Here the pressure is varied until the lattice parameter c of Cr2FeRuN (P4/mmm) lies within 0.0010 Å of 3.7113 Å. Every run uses PBE and the program GPAW. Runs are available at 0, 1.5, 3 and 4.5 GPa only, so the answer must be sought among these settings.

We begin at 1.5 GPa and obtain 3.7237 Å. As the current value is too high and pressure usually shortens the lattice parameters, the search moves to 3 GPa. This gives 3.7173 Å.

The straight line through the last pair of points crosses the target at about 4.4 GPa, so the next run is at 4.5 GPa, the nearest setting. It yields 3.7111 Å. We are within the tolerance, so the search is complete.

Collecting the runs together in the order in which they were made gives the following table.

```
pressure (GPa)   c (Å)
1.5             3.7237
3               3.7173
4.5             3.7111
```